This search looks for a crystal with a mean nearest-neighbour distance of 2.685 Å, within 0.030 Å, among 10 crystals that contain silver. Each candidate is calculated separately with PBE as implemented in SIESTA 5.4.2.

The table below gives the known mean atomic mass of every candidate.

```json
[
  {"candidate": "CuAgPtIr (P3m1)", "mean atomic mass (u)": 140},
  {"candidate": "AgRu (WC type)", "mean atomic mass (u)": 104},
  {"candidate": "AgSn2 (P6/mmm)", "mean atomic mass (u)": 115},
  {"candidate": "Ag2PdPbO4 (I-4m2)", "mean atomic mass (u)": 74},
  {"candidate": "Zn4Ag2AuPt (Pmmm)", "mean atomic mass (u)": 109},
  {"candidate": "AgAuF4 (I4/mcm)", "mean atomic mass (u)": 63},
  {"candidate": "AgCl (P6_3/mmc)", "mean atomic mass (u)": 72},
  {"candidate": "In3CuAg2Au9 (P3m1)", "mean atomic mass (u)": 160},
  {"candidate": "AgRu3 (Cmmm)", "mean atomic mass (u)": 103},
  {"candidate": "SrAg2 (Imma)", "mean atomic mass (u)": 101}
]
```

Among crystals that contain silver, a higher mean atomic mass has in earlier results mostly gone with a larger mean nearest-neighbour distance, and the choice is made accordingly. AgAuF4 is calculated first. Its mean nearest-neighbour distance is 2.085 Å. The result is too low. The next candidate therefore has a higher mean atomic mass: AgSn2, at 115 u, which gives 3.073 Å. Joining the two latest results by a straight line gives a mean atomic mass of roughly 95 u for the target. Among those left, SrAg2, with 101 u, lies nearest. Its result is 2.982 Å. With the value too high, the next choice is AgCl, whose mean atomic mass of 72 u is lower. The calculation gives 2.666 Å. This lies within the tolerance, which identifies this crystal as the one sought.